### Screening crystals of three elements for a target mean nearest-neighbour distance

The question is which of 12 crystals of three elements has a mean nearest-neighbour distance of 1.5436 Å, within 0.0200 Å. The mean nearest-neighbour distance is calculated with PET-OMAD-S+D3(BJ) in UPET, one candidate after the other.

Each candidate's mean atomic mass is already known. It is listed below.

```
candidate  structure  mean atomic mass (u)
Si3C3N8          P-6                    17
Ga4PN3          Imm2                    44
ScAl2N3         P3m1                    23
BiVO4       I4_1/amd                    54
AlIn3N4         Pmm2                    53
Ti3GeO8         Immm                    29
Mg3Zn5O8          Pm                    33
GaCuSe2        I-42d                    73
Cu2WS4         I-42m                    63
SrNiO3        P6_3mc                    39
Al6GaN7          R3m                    24
BiSbSe3          R3m                   114
```

The search relies on a rule for crystals of three elements. From earlier results, those with a higher mean atomic mass mostly show a larger mean nearest-neighbour distance.

We start with Ti3GeO8. It gives 1.9087 Å. The result is above the target. Next is ScAl2N3, whose mean atomic mass is lower, at 23 u. It gives 1.9120 Å. The result for ScAl2N3 does not follow the rule of thumb. So mean atomic mass does not explain everything. The search continues. Since the result is too high, we move to Si3C3N8, whose mean atomic mass of 17 u is lower. Its result is 1.5326 Å. This is the crystal the search looked for.